**Matching a net spin moment per atom within crystals that contain cobalt**

This search goes through 11 crystals that contain cobalt until one reaches a net spin moment per atom of 0.505 μB within 0.050 μB. Calculations use PBEsol in FLEUR, one candidate at a time.

Previous calculations provide the density of states near the Fermi level of every candidate, as listed below.

```
candidate  structure  DOS within 0.2 eV of the Fermi level (states/eV per atom)
CoNi2Cu2        R-3m                                                        1.0
CoH3       ReO3 type                                                        0.8
Co2Ni         I4/mcm                                                        1.2
HfCo2Sn      Heusler                                                        0.5
BaCo2As2      I4/mmm                                                        0.9
Al2CoPt      Heusler                                                        0.4
Co2Cu3          R-3m                                                        0.9
VCo4Ni5       P4/mmm                                                        1.4
Fe2Co5Pt3       P3m1                                                        1.1
Mn2CoGe        F-43m                                                        0.8
Fe2Co3Cu3      P-4m2                                                        0.7
```

For crystals that contain cobalt, earlier results link a higher density of states near the Fermi level to a larger net spin moment per atom in most cases. This trend guides which candidate is tried next.

1. The search begins with BaCo2As2, whose net spin moment per atom is 0.000 μB.
2. Below the target, so the search turns to a higher density of states near the Fermi level. Co2Ni, at 1.2 states/eV per atom, yields 1.396 μB.
3. A linear estimate from the last two results points to a density of states near the Fermi level near 1.0 states/eV per atom. The closest remaining candidate is CoNi2Cu2, at 1.0 states/eV per atom, with a result of 0.524 μB.

The search therefore ends here, with this crystal as the one sought.